We search for the biaxial strain in the (0001) plane that brings the density of Mg2ZnO3 (P-3m1) to 4.929 g/cm³ ± 0.020 g/cm³. All runs use r2SCAN in the unnamed plane-wave code. Calculations can be done at -2.4, -1.2, 0, +1.2 and +2.4 % only.

The search begins at 0 %, which gives 4.751 g/cm³. So far the value is too low. We know that stretching a crystal usually lowers its density. The search therefore moves to -2.4 % and obtains 4.928 g/cm³. That is close enough to 4.929 g/cm³. No further runs are needed.